The question is which of 10 crystals of space group P-6m2 reaches a density of states near the Fermi level of 0.515 states/eV per atom, within 0.030 states/eV per atom. Candidates are calculated one after another using r2SCAN+D3(BJ) in VASP.

Each candidate is listed with its mean atomic mass, which is already known.

| candidate | mean atomic mass (u) |
|---|---|
| NbTeS | 84 |
| VReTe2S2 | 93 |
| GaBSbN | 54 |
| HfZnGa2O6 | 48 |
| La2Cu2SnPb | 122 |
| TaReTe2S2 | 114 |
| NbMoSe2S2 | 68 |
| NbReTe2S2 | 100 |
| Ga2CuSiO6 | 33 |
| TiWSe2S2 | 76 |

For crystals of space group P-6m2, earlier calculations found a higher density of states near the Fermi level mostly where the mean atomic mass is higher. The next candidate is picked on that basis.

The first candidate is NbReTe2S2. Its density of states near the Fermi level comes out as 0.934 states/eV per atom. The value lies above the target. A lower mean atomic mass is called for, and NbMoSe2S2, at 68 u, gives 0.531 states/eV per atom. This is the crystal sought, and the search ends.